Finding a crystal with a set band gap among crystals that contain germanium

Out of 11 crystals that contain germanium, we wanted the one whose band gap is 2.32 eV, give or take 0.09 eV. Each candidate was calculated in turn with LDA, using GPAW. Before these calculations, the structures were relaxed with r2SCAN, which is a different method from the one used for the values here.

What we did know from the start is the mean atomic mass of each crystal:

| candidate | mean atomic mass (u) |
|---|---|
| Mo2Si3Ge (Amm2) | 58.1 |
| Si4GeSn (Imm2) | 50.6 |
| Si2Ge5Sn (P3m1) | 67.3 |
| ZrSi2GeO8 (I-42m) | 29.0 |
| MgMn6Ge3Sn3 (P-6m2) | 71.4 |
| SiGe3O8 (C2/m) | 31.2 |
| BeCu2GeSe4 (I-4) | 65.6 |
| NiGe2 (Cmce) | 68.0 |
| ZnGe2SnN4 (Cm) | 48.2 |
| Ir7Si2Ge2 (P3m1) | 140.6 |
| GeSnO4 (Cmmm) | 42.6 |

For crystals that contain germanium, earlier results suggest a trend: the mean atomic mass and the band gap tend to move in opposite directions, so those with a higher mean atomic mass mostly have a smaller band gap. This guides which one to pick.

Starting with Ir7Si2Ge2, the calculated band gap is 0.00 eV. Too low, so the next choice is a crystal whose mean atomic mass is lower. That is MgMn6Ge3Sn3, at 71.4 u, and it comes out at 0.00 eV. The result is below the target. I therefore moved to a crystal with a lower mean atomic mass, namely ZrSi2GeO8 (29.0 u), which gives 3.44 eV. From a linear estimate based on the last two results, a mean atomic mass of about 42.8 u is needed. Among the remaining crystals GeSnO4, at 42.6 u, is nearest to that. It gives 0.96 eV. A linear estimate from the last two runs gives a mean atomic mass of roughly 35.1 u. The nearest crystal still available is SiGe3O8 (31.2 u), with a result of 2.29 eV. This crystal is the answer, since its result is within the tolerance of the target.